Tuning the density of ReMoTe2S2 (Imm2) by biaxial strain in the (010) plane

Calculations with PBEsol, run in VASP 6.6.1, were set up to find the biaxial strain in the (010) plane at which the density of ReMoTe2S2 (Imm2) reached 7.80 g/cm³, give or take 0.01 g/cm³. Only a fixed set of settings was available for the simulations: -1, 0, +1 and +2 %.

The initial run was made at +1 % and gave 7.72 g/cm³. With the current value too low, the search drew on a basic fact: stretching a crystal usually lowers its density. Following it, the next run was made at -1 % and gave 7.89 g/cm³.

The last two runs, joined by a straight line, pointed to roughly +0.1 %. At 0 %, the closest setting on offer, the result was 7.80 g/cm³. With that, the target of 7.80 g/cm³ was met, and the search stopped.